Which of the 11 films with (11-20) faces has an ionisation energy of 6.625 eV, within 0.100 eV, is found by calculating candidates in turn with PBE0@PBE in GPAW. The structures used here are those relaxed with PBE. For each candidate, the band gap is already available from previous calculations:

```
candidate,crystal structure,film,band gap (eV)
GaInAsP(11-20),P3m1,4.1 Å,3.27
Zn2TeSe(11-20),R3m,8.4 Å,3.20
BaHgO2(11-20),R-3m,8.4 Å,4.38
SrPbCl4(11-20),R-3m,5.0 Å,6.02
Sr2ClF3(11-20),R3m,4.2 Å,7.25
CsLaNF(11-20),R3m,5.8 Å,2.10
Al2CS(11-20),R3m,3.5 Å,3.37
YAl2InN4(11-20),P3m1,5.1 Å,2.50
Zn3TeSeS(11-20),P3m1,6.1 Å,3.52
Al2GaAsP2(11-20),P3m1,3.9 Å,3.47
AlGaInP3(11-20),P3m1,6.0 Å,1.97
```

Earlier results for films with (11-20) faces show that those with a larger band gap mostly have a higher ionisation energy. This guides the choice of the next candidate. For YAl2InN4(11-20), the first candidate, the calculated ionisation energy is 5.329 eV. The value is below the target. The next candidate, Zn3TeSeS(11-20), has a larger band gap of 3.52 eV and yields 6.623 eV. This is the crystal that was looked for. The search took two runs.